We seek the biaxial strain in the (001) plane at which LaAl2Co (Cmmm) attains a volume per atom of 20.473 Å³ to within 0.004 Å³, determining it through PBE calculations in Quantum ESPRESSO 7.5. In practice this question can only be addressed at 0, +1, +2 and +3 %, since these are the only settings at which runs are possible.

A calculation at 0 % provides the starting value of 20.355 Å³. The result so far was too low, and since stretching a crystal usually gives it more volume, the next run used +1 %, which gave 20.463 Å³. Moving in the right direction without yet reaching the target, the search proceeds to +2 %, where the result is 20.472 Å³. This lies within the tolerance, and the search ended there.